The target is a volume per atom of 23.56 Å³ for TiVMo2Te8 (Pm), within 0.04 Å³. The setting to vary is the biaxial strain in the (001) plane. Each run uses PBE+D3(BJ) in VASP. We can run the calculation at -3.6, -2.4, -1.2 and 0 % only.

First run: 0 %. Result: 23.96 Å³.

The value so far is too high. We know that stretching a crystal usually gives it more volume. So the next setting is −1.2 %. It gives 23.58 Å³. This is within the tolerance. The search ends.